# Identifying a crystal with a given density of states near the Fermi level among crystals that contain tantalum

Using PBEsol in GPAW, we calculated the density of states near the Fermi level for one candidate at a time in order to find which of 13 crystals that contain tantalum reaches 0.16 states/eV per atom within 0.04 states/eV per atom. All calculations were carried out on structures relaxed beforehand with PBE.

The mean atomic mass, which is already known for every candidate, is listed below.

| candidate | structure | mean atomic mass (u) |
|---|---|---|
| K2TaNbS6 | Pmm2 | 54.44 |
| Sc2TaNbSe6 | R3 | 83.76 |
| TaNbCo6 | P4/mmm | 78.43 |
| TaCo2 | cubic Laves | 99.61 |
| HfTaSiC | R3m | 99.88 |
| Ta3Al5 | P4/mmm | 84.72 |
| TiTaW | P3m1 | 137.55 |
| Ta2V3Mo3 | Pmm2 | 100.32 |
| Ta2VC3 | P-3m1 | 74.81 |
| Ta3W | Cmmm | 181.67 |
| TiTaSi2 | Pmmm | 71.25 |
| Ta2MoSi6 | C222 | 69.60 |
| TaMo2 | I4/mmm | 124.28 |

The selection relied on a trend seen in earlier results for crystals that contain tantalum, in which a higher mean atomic mass usually accompanies a higher density of states near the Fermi level. For the first candidate, HfTaSiC, the calculation gave 0.61 states/eV per atom. To lower the value, a candidate with a lower mean atomic mass was selected. Ta2MoSi6, with 69.60 u, gave 0.32 states/eV per atom. The result lies above the target. The next candidate, K2TaNbS6, has a lower mean atomic mass (54.44 u) and gave 0.14 states/eV per atom. This crystal thus satisfies the target of 0.16 states/eV per atom and concludes the search.